For Si4Ge3C (P-43m), the aim is to locate the biaxial strain in the (001) plane at which the strain normal to the plane equals -2.16 % within 0.20 %. The runs below were done with r2SCAN+rVV10 in the unnamed plane-wave code. Calculations for this entry are available only at -3, -1.5, +1.5 and +3 %.

The opening run is made at +1.5 % and comes out at -1.11 %. So far the result is too high. It is known that a crystal that is stretched in a plane usually gets thinner across it, so +3 % is the natural next step, and it gives -2.27 %. This result lies within the tolerance, and the search ends. By interpolation, a setting of about +2.86 % would give exactly -2.16 %.